Aim: find the biaxial strain in the (001) plane at which FeSiGe (Fmmm) has a maximum atomic spin moment of 1.212 μB, within 0.005 μB, using LDA in CP2K. Before these calculations, the crystal structures had been relaxed with PBEsol. Runs are possible only at -1.5, 0, +1.5 and +3 %.

First run at 0 %: 1.243 μB.

That is too high, and one run does not show which way to go, so a second run follows at -1.5 %: 1.214 μB. With this result inside the tolerance, the search is complete.